# A search among films that contain zinc for a given ionisation energy

It is asked which of 12 films that contain zinc has an ionisation energy of 7.132 eV, within 0.090 eV. The ionisation energy is calculated with HSE06@PBE in GPAW for one candidate at a time. The structures used here had previously been relaxed with r2SCAN.

From earlier calculations, the band gap is known for each of the candidates. The table below gives these values.

```
candidate          crystal structure    film  band gap (eV)
ZnSiAsP(010)                      Cc   3.9 Å            2.0
ZnS(10-10)                    P6_3mc  10.9 Å            2.1
Zn2TeS(11-20)                    R3m   8.1 Å            2.7
ZnSiP2(110)                    I-42d   5.7 Å            0.9
ZnGa2S4(101)                   I-42m  14.0 Å            3.1
MgZn2Cd3O6(10-10)               P31m  10.1 Å            2.3
MgZn2O3(010)                    Imm2   4.8 Å            3.6
ZnCdTeSe(11-20)                  R3m   6.4 Å            2.3
ZnSb(001)                       Pbca   4.0 Å            1.3
Sr4MgZnN4(100)                  Cmmm   5.4 Å            1.2
ZnBeHgTe3(010)                    Cm   4.3 Å            2.7
Zn2BeTeS2(010)                  Imm2   3.9 Å            2.8
```

Earlier results for films that contain zinc show that those with a larger band gap mostly have a higher ionisation energy. This is used to guide the choice of candidates.

For the first candidate, Zn2BeTeS2(010), the calculation gives 5.218 eV.

To raise the result, a crystal with a larger band gap is required, and MgZn2O3(010), with 3.6 eV, is selected. It gives 7.275 eV.

A crystal with a smaller band gap is needed because the last value is too high. The choice falls on ZnGa2S4(101) (band gap 3.1 eV), which gives 7.075 eV.

This crystal is therefore the one that was sought, and the search ends.